### Which of the crystals that contain selenium has the wanted band gap

Which of 10 crystals that contain selenium has a band gap of 1.103 eV, within 0.050 eV? The band gap is calculated for one candidate at a time, with revPBE+D3(BJ) in GPAW.

Earlier calculations give the mean nearest-neighbour distance for every candidate. These values are listed here.

| candidate | structure | mean nearest-neighbour distance (Å) |
|---|---|---|
| SnSe2 | P6_3/mmc | 2.79 |
| In4SeS3 | P3m1 | 2.56 |
| SnSe2 | CdI2 type | 2.72 |
| MgCdSe2 | I-42d | 2.56 |
| Al4SeS3 | P3m1 | 2.34 |
| In2SeS | P-6m2 | 2.59 |
| Ga4SeS3 | P3m1 | 2.38 |
| ZnSe | zinc blende | 2.44 |
| Cd4SeS3 | P-43m | 2.54 |
| Al4Se3S | P3m1 | 2.41 |

Guide for this search: among crystals that contain selenium, those with a larger mean nearest-neighbour distance mostly have a smaller band gap. This comes from earlier results.

First: ZnSe. Result: 1.496 eV.

The result is above the target. In4SeS3 has a larger mean nearest-neighbour distance (2.56 Å) and is tried next. It gives 0.752 eV.

Drawing a straight line through the last two results gives a mean nearest-neighbour distance of about 2.50 Å. Cd4SeS3, at 2.54 Å, is the nearest candidate left. Its result is 1.102 eV.

This is the crystal that was looked for. The search ends here.